Which of the crystals of space group P3m1 has the wanted density

Which crystal, of 12 crystals of space group P3m1, reaches a density of 5.1 g/cm³, within 0.1 g/cm³? Candidates are calculated singly with PBE+D3(BJ) in GPAW 26.7.0. The table lists the known mean atomic mass for each candidate.

| candidate | mean atomic mass (u) |
|---|---|
| ReWSe3S | 106.5 |
| Hf2SeS3 | 88.7 |
| LiScS2 | 29.0 |
| W3MoSe5S3 | 94.9 |
| CuBiSbCl | 107.4 |
| Re2Mo2SeS7 | 72.3 |
| WSnSe3S | 95.3 |
| W4SeS7 | 86.6 |
| Hf3SeS5 | 86.1 |
| PtMoTe2Se2 | 117.4 |
| TiPtTe2Se2 | 109.3 |
| Sn4TeSeS6 | 72.8 |

In earlier results for crystals of space group P3m1, mean atomic mass and density mostly rise together. A candidate with a higher mean atomic mass is therefore expected to have a higher density. The search starts with WSnSe3S, which gives 7.3 g/cm³. Since the value is too high, Re2Mo2SeS7 is tried next for its lower mean atomic mass of 72.3 u. It gives 7.0 g/cm³. Above the target. LiScS2 has a lower mean atomic mass, 29.0 u, and gives 2.4 g/cm³. The search stops here. Judging by the results and the rule that guided the search, a crystal with 5.1 g/cm³ should have a mean atomic mass from 29.0 u to 72.3 u. No candidate still untried has a mean atomic mass in that window. The closest was Re2Mo2SeS7, with 7.0 g/cm³.